A crystal with a density of 6.647 g/cm³, to within 0.200 g/cm³, is to be found among 11 crystals of space group Pm-3m that contain sulfur. Each candidate is calculated in turn with PBEsol in Quantum ESPRESSO 7.5. Known values of the mean atomic mass for the candidates are given in the following table.

| candidate | mean atomic mass (u) |
|---|---|
| YSc3S4 | 44.00 |
| Ba3MgS4 | 70.57 |
| SrPb3S4 | 104.68 |
| Li8Te3S | 39.20 |
| Sr4S3O | 57.83 |
| Na8SO3 | 22.00 |
| CdHg3S4 | 105.30 |
| Zn4S3O | 46.71 |
| K8Se3S | 48.48 |
| Ca3SnS | 54.20 |
| Ba4SeS3 | 90.56 |

The choice was guided by earlier results for crystals of space group Pm-3m that contain sulfur, in which the density is mostly higher where the mean atomic mass is higher.

The first candidate is Zn4S3O, and its density comes out as 5.410 g/cm³. The last value lies below the target. Moving to a higher mean atomic mass, Ba3MgS4 (70.57 u) is calculated, and 4.001 g/cm³ is obtained. With Ba3MgS4, the search moves away from the target, contrary to the rule of thumb. The mean atomic mass is therefore not decisive on its own. The search is continued. A crystal with a higher mean atomic mass is required, as the last value is too low. CdHg3S4, whose mean atomic mass is 105.30 u, yields 8.662 g/cm³. A straight line through the last two results puts the target at a mean atomic mass of about 90.29 u. Of the remaining candidates, Ba4SeS3 comes closest with 90.56 u, and it gives 4.589 g/cm³. The straight line through the two latest results indicates a mean atomic mass of about 98.01 u. Among those left, SrPb3S4, at 104.68 u, is nearest. It yields 6.729 g/cm³. The target 6.647 g/cm³ is thereby met, so this crystal was taken as the one looked for.